LiZnAuSn (F-43m): choosing the pressure to reach a given volume per atom

The question here is at which pressure the volume per atom of LiZnAuSn (F-43m) reaches 16.641 Å³, within 0.050 Å³. I answered it with r2SCAN+SOC calculations in the unnamed plane-wave code. I could run the calculations only at the following settings: 0, 1.5, 3, 4.5 and 6 GPa.

The starting point was 4.5 GPa, where the value came out as 16.483 Å³. The last result was too low, and because pressure lowers the volume per atom, the following run used 1.5 GPa. It returned 17.023 Å³. A linear estimate from the last two results puts the target near 3.6 GPa. I used the closest available setting, 3 GPa, which gave 16.740 Å³. This search found no suitable setting. For the neighbouring settings 3 GPa and 4.5 GPa, the results lie on either side of 16.641 Å³, each outside the tolerance. I take 3 GPa, at 16.740 Å³, as the closest, and linear interpolation suggests about 3.6 GPa.